### Screening crystals of space group P4/mmm that contain oxygen by transverse speed of sound

Suppose we need a transverse speed of sound of 3.482 km/s, within 0.020 km/s, and have 11 crystals of space group P4/mmm that contain oxygen to choose from. Using SevenNet-l3i5 in SevenNet, we calculate the transverse speed of sound of one candidate after another. Each candidate's volume per atom is known from earlier calculations and is shown below.

| candidate | volume per atom (Å³) |
|---|---|
| Ba2TiRuO6 | 13.241 |
| Ba3ZrNb2O9 | 14.704 |
| BaTaPO2 | 17.173 |
| RbLiTa2O6 | 12.960 |
| NaLaZr2O6 | 14.376 |
| Ba2NbFeO6 | 14.006 |
| BaTaAsO2 | 17.943 |
| Ba2NbInO6 | 15.036 |
| Ba2TaAlO6 | 13.300 |
| Ce2TiAlO6 | 11.500 |
| Ba2SrHf3O9 | 14.629 |

Earlier results show a rule for crystals of space group P4/mmm that contain oxygen: if the volume per atom is larger, the transverse speed of sound is mostly lower. The choice follows this rule.

Starting with NaLaZr2O6, we get a transverse speed of sound of 3.663 km/s.

Too high. We pick a crystal with a larger volume per atom, Ba2NbInO6 (15.036 Å³), and get 3.386 km/s.

Draw a straight line through the last two results: it reaches the target at a volume per atom of about 14.807 Å³. Among those left, Ba3ZrNb2O9 with 14.704 Å³ is nearest. Its result is 3.496 km/s.

This is the crystal we were looking for.